Biaxial strain in the (001) plane and the volume per atom of LaP (rock salt)

This search looked for the biaxial strain in the (001) plane that brought the volume per atom of LaP (rock salt) to 28.490 Å³, within 0.100 Å³, using PBE calculations in Quantum ESPRESSO 7.5. Only -2.4, -1.2, 0, +1.2 and +2.4 % were available as settings for the runs.

The first calculation was done at −2.4 % and gave 26.631 Å³. The value so far was too low. Since stretching a crystal usually gives it more volume, the next run used 0 %, which gave 27.726 Å³. From the last two runs, a linear estimate placed the target near +1.7 %. The closest setting that could be used was +1.2 %, where the value was 28.281 Å³. Still short of the target, the search went further in the same direction, to +2.4 %. The value there was 28.842 Å³. Since +1.2 % and +2.4 % are neighbouring settings and their results enclosed 28.490 Å³, no further runs were possible. Neither was within the tolerance. The closest value, 28.281 Å³, came from +1.2 %, and a straight line between the two results reached the target at about +1.6 %.